Screening crystals that contain nickel for a target density

Among 12 crystals that contain nickel, one with a density of 9.261 g/cm³ within 0.300 g/cm³ is sought. PBE calculations in VASP, one candidate at a time.

Known mean atomic mass of each candidate:

```
candidate   structure  mean atomic mass (u)
FeNi5           P-3m1                 58.22
MgNiF4           Cmmm                 26.50
FeNiPtRe         Pmmm                123.96
LuMnIn2Ni4       R-3m                 86.79
VNi2Pb        Heusler                 93.88
CoNi2Pt          P4mm                 92.85
Ni3RuSi8       P4/mmm                 41.82
LuNiC2           Amm2                 64.42
FeNiO2           P2/m                 36.63
Ni3Os          I4/mmm                 91.58
CoNiPI           P3m1                 68.88
In3Ni3Sb2        Pmm2                 95.51
```

Previous results for crystals that contain nickel mostly pair a higher mean atomic mass with a higher density, and candidates are chosen accordingly. The first candidate, FeNiO2, gives 6.325 g/cm³. Since the target is undershot, the next candidate is FeNi5, whose mean atomic mass is higher at 58.22 u, and it returns 8.776 g/cm³. A straight line through the last two results puts the target at a mean atomic mass of about 62.49 u. Nearest among those left is LuNiC2 (64.42 u), giving 9.169 g/cm³. Match found after three runs: this crystal meets 9.261 g/cm³ within tolerance.